Which of the crystals of space group Pm that contain oxygen has the wanted mean nearest-neighbour distance

The task is to find which of 10 crystals of space group Pm that contain oxygen has a mean nearest-neighbour distance of 1.930 Å, within 0.020 Å. The mean nearest-neighbour distance is calculated for one candidate at a time with SevenNet-l3i5+D3(BJ) in SevenNet.

Each candidate's mean atomic mass is known in advance. The values are:

\begin{tabular}{lr}
\hline
candidate & mean atomic mass (u) \\
\hline
La2LuAlO6 & 57.6 \\
MgCd3O4 & 53.2 \\
SiGePb2O8 & 53.6 \\
RbNaH2O2 & 23.7 \\
SiGeSn2O8 & 38.8 \\
ZnSn5O6 & 62.9 \\
Ag2C2SN2O & 39.5 \\
CsNaH2O2 & 31.7 \\
Zr2SiGeO8 & 34.3 \\
KNaH2O2 & 16.0 \\
\hline
\end{tabular}

To choose the next candidate, the workflow relies on earlier results for crystals of space group Pm that contain oxygen: in these, a higher mean atomic mass mostly comes with a larger mean nearest-neighbour distance. The first candidate is Ag2C2SN2O, and its mean nearest-neighbour distance comes out as 1.486 Å. Too low, so we choose a higher mean atomic mass. The next candidate is ZnSn5O6 (62.9 u), which gives 2.154 Å. From a straight line through the last two points, the target should lie near a mean atomic mass of 55.1 u. Among the remaining candidates, SiGePb2O8 (53.6 u) is closest, and it yields 1.932 Å. Its result is within the tolerance, so the search stops here with this crystal as the answer.